For InBi2SbTe6 (single layer), we look for the biaxial strain in its plane at which the film height comes to 7.248 Å, allowing 0.009 Å either way. We use PET-OMat-S in UPET for each calculation. One practical point before we go on: calculations can be done only at 0, +0.5, +1 and +2 %.

At 0 %, the first calculation gives 7.421 Å. Here is what we know so far: the first run used the end of the range, and its value is too high. The remaining settings all lie on one side of it. Trying +0.5 % next, we get 7.378 Å. With a straight line through the two latest results, we expect the target near +2.01 %. The nearest setting we have is +2 %, and there we get 7.250 Å. We have hit the target of 7.248 Å closely enough, so no more runs are needed. In total the search took three runs.